# Finding the thickness of a film with (11-20) faces that gives MgNiO2 (R-3m) the wanted maximum atomic spin moment

Goal: find the thickness of a film with (11-20) faces at which the maximum atomic spin moment of MgNiO2 (R-3m) is 1.49 μB, give or take 0.01 μB. The calculations are done with PBEsol in VASP 6.6.1. Runs can only be done at the following settings: 4.5, 6, 7.4 and 8.9 Å.

The first run, at 6 Å, gives 1.33 μB.

That falls short of the target. To see which way to go we need a second run, at 7.4 Å, and it gives 1.49 μB.

This is close enough to the target of 1.49 μB, which ends the search after two runs.